The aim is to find, among 10 crystals of space group I-4, one with a minimum optical phonon frequency of 64 cm⁻¹, to within 5 cm⁻¹. The minimum optical phonon frequency is calculated with PET-OMat-S+D3(BJ) in UPET, one candidate at a time.

Below is the bulk modulus of each candidate, taken from earlier calculations.

\begin{tabular}{lr}
\hline
candidate & bulk modulus (GPa) \\
\hline
Al4SeC2S & 112.19 \\
In5AsP4 & 61.66 \\
MgCdPb2P4 & 53.04 \\
AlGa4As5 & 67.70 \\
Mg2SiSnN4 & 149.03 \\
LiGeBS4 & 46.10 \\
AlGaCu2Te4 & 56.37 \\
YScGa2N4 & 141.47 \\
MgCdGe2P4 & 70.61 \\
ZnAlGaSe4 & 43.33 \\
\hline
\end{tabular}

For crystals of space group I-4, earlier data link a higher bulk modulus to a higher minimum optical phonon frequency in most cases, and this steers the selection.

The search starts with AlGaCu2Te4, which gives 50 cm⁻¹.

As the value is below the target, AlGa4As5 is chosen next for its higher bulk modulus of 67.70 GPa. It yields 84 cm⁻¹.

A linear estimate from the last two results places the target near a bulk modulus of 61.04 GPa. The closest remaining candidate is In5AsP4, at 61.66 GPa, which gives 67 cm⁻¹.

That matches the target of 64 cm⁻¹ within the tolerance, so this is the crystal looked for, found after three runs.